The search covered 15 crystals of space group Amm2 that contain nickel, and the aim was a Young's modulus of 224.1 GPa, within 8.0 GPa. The Young's modulus was obtained for each candidate in turn with SevenNet-l3i5 in SevenNet.

The volume per atom of each candidate was known from earlier calculations and is listed in the following table.

```
candidate    volume per atom (Å³)
MnFeNi9Pt                  11.349
Zn3GaNi3Sb                 14.095
NiCu4Au3Sn4                17.979
MnCoNi6                    10.907
Ti2NiPd3Ge3                15.429
Fe2CoNi3B6                  8.089
NiPd3Pt2Si3                14.102
VNi2Pd3Si3                 13.279
Zr2HfAl3Ni3                15.940
Co4NiRu3                   11.922
Ni4CuAuSn2                 14.231
Mn3Co4Ni                   10.543
Fe7NiB4                     8.993
NiPd5Ge3                   14.963
Fe6Co2NiPt3                12.695
```

Among crystals of space group Amm2 that contain nickel, a larger volume per atom had mostly gone with a lower Young's modulus in earlier results. The choice of candidates followed this trend.

1. The first candidate was Ti2NiPd3Ge3, whose Young's modulus came out at 96.7 GPa.
2. As the value was below the target, MnCoNi6 was calculated next, having a smaller volume per atom, 10.907 Å³. It gave 223.4 GPa.

This result met the target of 224.1 GPa within the tolerance, so the crystal sought had been identified after two runs.